**Finding the biaxial strain in the (100) plane at which Na4BrCl3 (I4/mmm) reaches a given band gap**

At which biaxial strain in the (100) plane does Na4BrCl3 (I4/mmm) have a band gap of 4.757 eV, within 0.009 eV? The calculations below, done with PW91 in GPAW 26.7.0, answer this. The crystal structures had been relaxed with PBE before these calculations. Settings other than -0.75, 0, +0.75 and +1.5 % cannot be run.

Run one, at 0 %: 4.730 eV. The value is too low. With only one run the direction is unknown, so I tried +1.5 %, which gives 4.647 eV. The last two runs give a linear estimate of about −0.49 %. The next run is at −0.75 %, the nearest setting, and gives 4.773 eV. The search ends without a setting inside the tolerance. −0.75 % and 0 % are neighbours, and 4.757 eV falls between their results, yet both miss it. −0.75 % comes closest with 4.773 eV. Interpolating linearly between the two gives about −0.47 % for 4.757 eV.